For AlNi (CsCl type), we want the share of Al replaced by Mn that gives a net spin moment per atom of 1.58 μB within 0.08 μB. Calculations with PBEsol in the unnamed plane-wave code settle this. We can run the calculations at 25, 50, 75 and 100 %, and at no other settings.

The first run, at 100 %, gives 2.15 μB.

An extreme setting was used first, and the result was too high. The remaining candidates all lie on one side of it. Next is 50 %, with a result of 1.05 μB.

A linear estimate from the last two runs puts the target near 74 %. We run at 75 %, the closest setting available, and get 1.60 μB.

This result is close enough to 1.58 μB, so we stop here.

The following table gives each of these runs in turn, from first to last.

| share replaced (%) | net moment per atom (μB) |
|---|---|
| 100 | 2.15 |
| 50 | 1.05 |
| 75 | 1.60 |